This exercise looks for a formation energy of -0.3874 eV/atom, within 0.0700 eV/atom, among 9 crystals that contain tin. Candidates are run one after the other with PBEsol in VASP 6.6.1. The following table gives the known mean atomic mass for each candidate.

| candidate | structure | mean atomic mass (u) |
|---|---|---|
| Sn5Te4Se | R-3m | 118.3 |
| Hg2SnPbS4 | Cmmm | 106.9 |
| Mg3ZnSi2Sn2O12 | P1 | 31.2 |
| CdAg2SnSe4 | I-42m | 95.3 |
| Ba2ZrSnS6 | P4/mmm | 67.7 |
| Cr3SnO8 | C2/m | 33.6 |
| Nd2HgSnO6 | P4/mmm | 70.4 |
| Cu2ZnSnSe4 | I-4 | 78.4 |
| Mg2TiSnO6 | P4/mmm | 31.1 |

Earlier results for crystals that contain tin show that those with a higher mean atomic mass mostly have a higher formation energy. This guides the choice of the next candidate.

For Mg2TiSnO6, the first candidate, the calculation gives -2.0917 eV/atom. The value is too low. CdAg2SnSe4, with a higher mean atomic mass of 95.3 u, comes next and gives -0.2899 eV/atom. We need a lower value and therefore a lower mean atomic mass. The next candidate, Nd2HgSnO6 (70.4 u), yields -1.8257 eV/atom. We need a higher value and therefore a higher mean atomic mass. The next candidate, Cu2ZnSnSe4 (78.4 u), yields -0.3689 eV/atom. This crystal is the one that was looked for, and the search ends.